## Crystals that contain sulfur: selection by minimum direct gap

Goal: a minimum direct gap of 3.359 eV, within 0.100 eV, among 15 crystals that contain sulfur. Method WC, program Elk 10.4.9, one crystal per run. Before the runs, all structures had been relaxed with PBEsol. Candidates with their known mean atomic mass:

```
candidate       structure  mean atomic mass (u)
Zn2Pb2Te2SeS         P3m1                113.92
NbCu3S4             P-43m                 51.47
ZnHgSeS              P3m1                 94.25
CdS           zinc blende                 72.23
Zn4Se3S                Pm                 66.31
MgCdS2               P3m1                 50.21
LaSc2S4Br          P4/mmm                 54.62
MgS                P6_3mc                 28.18
KLaS2                R-3m                 60.53
HgPbSeS              Pmm2                129.71
BeS           zinc blende                 20.54
MgS              wurtzite                 28.18
LaSc2S4I           P4/mmm                 60.50
Zn2Cd2Te2SeS         P3m1                 90.23
CaS             rock salt                 36.07
```

Previous results for crystals that contain sulfur: higher mean atomic mass, mostly smaller minimum direct gap. Used to order the candidates.

1. The first candidate, CaS, gives 2.999 eV.
2. Below target, so lower mean atomic mass next: MgS (P6_3mc), mean atomic mass 28.18 u, gives 3.305 eV.

Accepted as the crystal looked for. Total: two runs.